The aim is to find which of 14 crystals that contain zinc has a shear modulus of 61.4 GPa, within 1.0 GPa. The shear modulus is calculated for one candidate at a time, with SevenNet-l3i5 in SevenNet.

The table below lists the mean nearest-neighbour distance for each candidate. The values come from earlier calculations.

| candidate | structure | mean nearest-neighbour distance (Å) |
|---|---|---|
| MgZnCd3Te5 | Cm | 2.7798 |
| Mg3ZnSe3S | P4/mmm | 2.6963 |
| ScZn2Al2InO8 | Pm | 1.9553 |
| Zn4SiGe3As8 | C2 | 2.4280 |
| Zn6Te4SeS | P3 | 2.5183 |
| Zn2Hg2Te3S | Pmm2 | 2.6099 |
| ZnCdHg2S4 | Amm2 | 2.4729 |
| ZnCuO2 | I4_1/amd | 2.1302 |
| Sc3ZnO | Pm-3m | 2.3733 |
| Zn7HgSe4S4 | Pm | 2.4101 |
| CaZn4CdO6 | Cm | 2.0302 |
| MnZnAs | P4/nmm | 2.4217 |
| MgZnO2 | Pmn2_1 | 1.9934 |
| Zn3Ga2O6 | R3m | 1.9799 |

Earlier results for crystals that contain zinc point to a relation between mean nearest-neighbour distance and shear modulus. A larger mean nearest-neighbour distance mostly comes with a lower shear modulus. The search is guided by this relation.

ZnCuO2 is calculated first. The result is 39.5 GPa. Since the result is too low, ScZn2Al2InO8 is chosen next for its smaller mean nearest-neighbour distance of 1.9553 Å. It yields 61.8 GPa. The result meets the target of 61.4 GPa within the tolerance. This crystal is the one sought, and the search ends after two runs.